This search concerns Fe (bcc). We want its density of states near the Fermi level to come to 1.116 states/eV per atom, within 0.010 states/eV per atom, by choosing the thickness of a film with (110) faces. Each setting is calculated with LDA in the unnamed plane-wave code. The runs are limited to 5.9, 7.9, 9.9 and 11.8 Å.

The first run is at 9.9 Å. It gives 1.152 states/eV per atom.

The value is too high. To find the direction, we try 7.9 Å. This gives 1.263 states/eV per atom.

The result moved away from the target. We therefore try 11.8 Å, in the other direction. The result is 1.118 states/eV per atom.

This value is close enough to the target. No further runs are needed.

Here are all of these runs in one table. The first row is the earliest run.

```
thickness (Å)  DOS within 0.2 eV of the Fermi level (states/eV per atom)
9.9                                                                1.152
7.9                                                                1.263
11.8                                                               1.118
```